Solving for biaxial strain in the (0001) plane at a prescribed density of ZrSn4Se2S8 (P3m1)

The biaxial strain in the (0001) plane is sought at which the density of ZrSn4Se2S8 (P3m1) comes to 4.667 g/cm³, within 0.004 g/cm³. The density is calculated with PBE+D3(BJ) in GPAW. Given: calculations can be carried out at 0, +0.5, +1 and +1.5 % and at no intermediate or further setting.

Run 1 (+0.5 %): 4.717 g/cm³. It is known that stretching a crystal usually lowers its density. With the value too high, the search moves to +1 %, which gives 4.690 g/cm³. By a straight line through the last two points, the target lies at about +1.43 %. Next run at +1.5 %, the nearest possible setting, gives 4.665 g/cm³. The result lies within the tolerance around the target 4.667 g/cm³. The search stops after three runs.